We search for the biaxial strain in the (0001) plane that brings the mean nearest-neighbour distance of GaAs (wurtzite) to 2.42 Å. The tolerance is 0.01 Å. All runs use PET-OMat-S+D3(BJ) in UPET 0.3.1. We can run at -2.4, -1.2, 0, +1.2 and +2.4 %. No other settings are possible.

We start at 0 %. The result is 2.46 Å. So far the result is too high. Since stretching a crystal usually moves its atoms apart, the next run uses -1.2 %. The result is 2.44 Å. By a linear estimate, the target lies at about -2.4 %. The next run is at -2.4 %, the nearest available setting. It yields 2.42 Å. This is within the tolerance of the target, 2.42 Å. The search ends here, after three runs.

The table below lists all runs in the order they were made.

| strain (%) | mean nearest-neighbour distance (Å) |
|---|---|
| 0 | 2.46 |
| -1.2 | 2.44 |
| -2.4 | 2.42 |